Among 10 crystals that contain zinc, one with an effective electron mass of 0.117 mₑ, within 0.008 mₑ, is to be found. Candidates are calculated one by one with optPBE-vdW in VASP. Earlier calculations give the band gap of each candidate, listed in the table below.

```
candidate             band gap (eV)
Zn3Be2Se4S (I-4m2)             1.82
Zn2AlAgTe4 (I-42m)             0.88
Zn2AlAgSe4 (I-42m)             0.94
Mg2ZnCdO4 (P3m1)               0.85
ZnAlPSe (R3m)                  1.92
NaZn2AlTe4 (I-42m)             1.09
Zn2AlAuTe4 (I-42m)             0.51
Zn2GaAgSe4 (I-42m)             0.54
Zn2GaPN4 (I-4)                 2.26
Zn4AlGaAg2Se8 (Amm2)           0.72
```

For crystals that contain zinc, earlier results suggest that the effective electron mass tends to be larger when the band gap is larger. We let this guide the search.

The first candidate is Zn4AlGaAg2Se8, and its effective electron mass comes out as 0.080 mₑ.

The result is below the target. The next candidate should have a larger band gap, so we take Zn2AlAgSe4 (0.94 eV) and obtain 0.101 mₑ.

Drawing a straight line through the last two points, we expect the target near a band gap of 1.11 eV. The closest remaining candidate is NaZn2AlTe4, at 1.09 eV, which yields 0.122 mₑ.

Since this crystal meets the target, the search is finished after three runs.